### A crystal with a given elastic constant C11 among crystals of the Cu3Au type

Search over 8 crystals of the Cu3Au type for an elastic constant C11 of 286 GPa within 7 GPa. Method: PW91 in GPAW 26.7.0, one candidate per run.

Earlier calculations give the mean nearest-neighbour distance of each candidate:

\begin{tabular}{lr}
\hline
candidate & mean nearest-neighbour distance (Å) \\
\hline
NiMo3 & 2.74 \\
YPt3 & 2.92 \\
PtMo3 & 2.80 \\
LuAl3 & 2.96 \\
LiAl3 & 2.85 \\
YPb3 & 3.45 \\
Al3Rh & 2.75 \\
ScAl3 & 2.90 \\
\hline
\end{tabular}

Earlier results for crystals of the Cu3Au type show that those with a larger mean nearest-neighbour distance mostly have a lower elastic constant C11. This guides the choice.

For LiAl3, tried first, the elastic constant C11 comes out at 121 GPa.

Below the target, so a smaller mean nearest-neighbour distance is needed: NiMo3, at 2.74 Å, gives 287 GPa.

This is the crystal sought. The search took two runs.